## A search among crystals of space group Cmcm that contain oxygen for a prescribed volume per atom

The aim is to identify, from 10 crystals of space group Cmcm that contain oxygen, a crystal whose volume per atom equals 13.30 Å³ with a tolerance of 0.20 Å³. Candidates are calculated one after another with PBE+U in VASP 6.6.1. For each candidate, the mean atomic mass is available in advance and is shown below.

| candidate | mean atomic mass (u) |
|---|---|
| BaCa2V2O7 | 35.9 |
| MnIn3Fe2O9 | 43.7 |
| BaFe2C2O7 | 32.1 |
| CsKMnO3 | 45.8 |
| CaYVO4 | 34.8 |
| K3MnCuO4 | 33.3 |
| Rb3MnNiO4 | 48.2 |
| ScMn2O5 | 29.4 |
| Eu2Ta2O7 | 70.7 |
| CaLi2V2O7 | 22.3 |

For crystals of space group Cmcm that contain oxygen, earlier data suggest that the volume per atom is mostly larger where the mean atomic mass is higher, which is used to direct the search. We begin with Rb3MnNiO4, for which the volume per atom is 19.00 Å³. The result is above the target, so CaLi2V2O7, with a lower mean atomic mass of 22.3 u, is calculated next and gives 10.44 Å³. The last two results, joined by a straight line, point to a mean atomic mass of about 31.0 u. Among the candidates left, BaFe2C2O7 is nearest, with 32.1 u, and gives 14.38 Å³. A linear estimate based on the two latest results gives a mean atomic mass of about 29.4 u. The closest remaining crystal, ScMn2O5 (29.4 u), yields 12.03 Å³. The search concludes without identifying a suitable crystal. The data gathered so far, together with the search criterion, place the required mean atomic mass in the range 29.4 u to 32.1 u, yet no candidate still awaiting calculation lies in this range. The nearest value, 14.38 Å³, belongs to BaFe2C2O7.